Our question is which of 10 sheets that contain chlorine has an ionisation energy of 8.10 eV, allowing a tolerance of 0.02 eV. We calculate the ionisation energy with PBE+D3(BJ) in CP2K 2026.2, one candidate after another. Earlier calculations have already provided the band gap for every candidate, as shown in the table below.

| candidate | form | band gap (eV) |
|---|---|---|
| CdCl2 | 2 layers | 3.7 |
| LiInCl4 | single layer | 3.4 |
| LiGaCl4 | single layer | 3.3 |
| CaMgCl4 | single layer | 5.4 |
| CaHgCl4 | single layer | 2.6 |
| CaZnCl4 | single layer | 4.2 |
| CaCdCl4 | single layer | 4.1 |
| Ga2Te2ICl | 2 layers | 1.6 |
| MgCdCl4 | single layer | 4.2 |
| CdGeCl6 | single layer | 2.4 |

Earlier work on sheets that contain chlorine shows a trend that helps here, since a larger band gap tends to come with a higher ionisation energy. Following this trend, we can pick the next candidate more sensibly.

1. Our first choice is CaMgCl4. Its ionisation energy turns out to be 8.49 eV.
2. Since the result is too high, the next candidate should have a smaller band gap. CaZnCl4, at 4.2 eV, gives 8.11 eV.

That is close enough to 8.10 eV, which makes this crystal the one we wanted. We needed two runs to find it.